Searching crystals of space group Fd-3m that contain oxygen for a crystal with a target density

The task was to identify, among 8 crystals of space group Fd-3m that contain oxygen, a crystal with a density of 9.38 g/cm³ ± 0.10 g/cm³. I calculated candidates one by one using PBEsol in VASP 6.6.1. Known mean atomic mass of the candidates:

| candidate | mean atomic mass (u) |
|---|---|
| MnO2 | 28.98 |
| Sn2Bi2O7 | 69.76 |
| Ta2Pb2O7 | 80.75 |
| Gd2Mo2O7 | 56.22 |
| Os2Sb2O7 | 66.91 |
| Zn3O4 | 37.16 |
| MoO2 | 42.65 |
| Cd2Sb2O7 | 52.76 |

For crystals of space group Fd-3m that contain oxygen, earlier results show that a higher mean atomic mass mostly goes with a higher density, and I choose the next candidate on that basis.

I started with MnO2 and obtained 4.48 g/cm³. To bring the value up, I picked Ta2Pb2O7, with a higher mean atomic mass (80.75 u), and got 9.63 g/cm³. To bring the value down, I picked Os2Sb2O7, with a lower mean atomic mass (66.91 u), and got 9.34 g/cm³. With this result inside the tolerance, I have found the crystal, after three runs.